Mean nearest-neighbour distance of LaAlO3 (R-3c) as a function of biaxial strain in the (11-20) plane

The aim here is to find the biaxial strain in the (11-20) plane at which LaAlO3 (R-3c) has a mean nearest-neighbour distance of 2.024 Å, give or take 0.001 Å. Each run uses LDA in VASP. For this, the options are 0, +1, +2 and +3 %, with nothing outside that list.

Run one is at 0 % and comes out at 2.002 Å. The value so far is too low. Since stretching a crystal usually moves its atoms apart, the next run uses +1 %, which gives 2.009 Å.

A straight line through the last two runs reaches the target at about +3.1 %. The nearest available setting is +3 %, which gives 2.024 Å. Close enough to 2.024 Å, so no further runs are needed.